**Biaxial strain in the (10-10) plane required for a target in-plane stress of SrRu2O6 (P-31m)**

Target: an in-plane stress of -1.92 GPa for SrRu2O6 (P-31m), within 0.20 GPa, set by biaxial strain in the (10-10) plane. Runs use PBEsol in the unnamed plane-wave code. The accessible settings are limited to -1.6, -0.8, +0.8 and +1.6 %.

Starting at +1.6 % gives 1.88 GPa.
With the value too high and given that more stretching needs more tensile stress, the next run uses +0.8 %. It gives 0.96 GPa.
A straight line through the last two runs reaches the target at about -1.70 %. The nearest available setting, -1.6 %, gives -1.96 GPa.
This meets the target within the tolerance, and no further runs are needed.